Calculations with MACE-MPA-0, performed in MACE for one candidate at a time, are used to find which of 8 crystals that contain antimony has a bulk modulus of 149 GPa to within 1 GPa. The candidates and their mean nearest-neighbour distance, as known from earlier calculations, are given in the table below.

| candidate | structure | mean nearest-neighbour distance (Å) |
|---|---|---|
| ZnAlSbSe | R3m | 2.530 |
| Ga3InSb4 | P3m1 | 2.702 |
| Al6Sb2As3P | Cm | 2.464 |
| InAu2Sb | Pmmn | 2.849 |
| Ga3In2Sb2As3 | Cm | 2.579 |
| Al6SbAs3P2 | Cm | 2.433 |
| NiSbO3 | R3 | 2.056 |
| GaIn3SbN3 | Pmm2 | 2.203 |

Since earlier results for crystals that contain antimony show a lower bulk modulus mostly where the mean nearest-neighbour distance is larger, the candidates are chosen with this in view. Al6SbAs3P2 is calculated first. Its bulk modulus is 81 GPa. This is too low, so a crystal with a smaller mean nearest-neighbour distance is taken next. The choice is NiSbO3, with a mean nearest-neighbour distance of 2.056 Å, and it gives 150 GPa. The search among the crystals is therefore complete, with this crystal meeting the target of 149 GPa.